# Selection from crystals with the half-Heusler structure by band gap

It was to be found which of 12 crystals with the half-Heusler structure reaches a band gap of 0.420 eV, within 0.060 eV. For this, the candidates were calculated one at a time with revPBE, using GPAW.

The following table lists the mean atomic mass of each candidate, as already known:

| candidate | mean atomic mass (u) |
|---|---|
| YPtBi | 164.32 |
| YNiBi | 118.86 |
| HfNiSn | 118.63 |
| NiMoSi | 60.91 |
| NiPtSi | 93.95 |
| ZrNiSn | 89.54 |
| LiMgP | 20.74 |
| TaNiSi | 89.24 |
| LiZnAs | 49.08 |
| NbNiSi | 59.89 |
| TiNiSi | 44.88 |
| LiZnP | 34.43 |

Earlier results for crystals with the half-Heusler structure show that those with a higher mean atomic mass mostly have a smaller band gap, and this was used to guide the choice of candidates. The search was started with LiMgP, which gave 1.614 eV. Too high a result was obtained, and the next candidate, HfNiSn, was picked for its higher mean atomic mass of 118.63 u. Its result is 0.382 eV. With this value the target of 0.420 eV is reached within the tolerance, and this crystal was taken as the answer after two runs.